### Matching a band gap specification within crystals that contain indium

This memo reports a search among 11 crystals that contain indium for one with a band gap of 0.7 eV, to within 0.1 eV. Candidates are calculated one after another with r2SCAN using the unnamed plane-wave code.

Already available for all candidates is the mean atomic mass, shown below.

| candidate | mean atomic mass (u) |
|---|---|
| YGa9In2N12 (P1) | 46.42 |
| InBN2 (Cm) | 38.41 |
| LaMg2In9 (P-3m1) | 101.74 |
| Ga2InN3 (P6_3mc) | 49.38 |
| Al4Ga3In (Pm) | 53.99 |
| LuGa2InO6 (P-3m1) | 52.52 |
| In2CdO4 (spinel) | 58.01 |
| GaInAg2Se4 (P222_1) | 89.52 |
| In2HgS4 (spinel) | 79.78 |
| Zn2AlGaIn2O8 (R3m) | 41.79 |
| Al5GaIn2Sb4As4 (P1) | 76.31 |

Among crystals that contain indium, a higher mean atomic mass has mostly gone with a smaller band gap in earlier results, and the search uses this as a guide.

Starting with InBN2 gives a band gap of 1.2 eV. With the result too high, the search moves to LuGa2InO6, whose mean atomic mass is 52.52 u, a higher value. It yields 2.4 eV. Contrary to the trend, LuGa2InO6 moves the result away from the target. The search proceeds with mean atomic mass as a rough guide only. Next, LaMg2In9, picked for its higher mean atomic mass of 101.74 u because the last value was too high. It returns 0.0 eV. The next choice follows a straight line through the last two results, which reaches the target at a mean atomic mass near 87.38 u. Nearest remaining is GaInAg2Se4 (89.52 u), with 0.6 eV. Since this crystal fits, the search stops after four runs.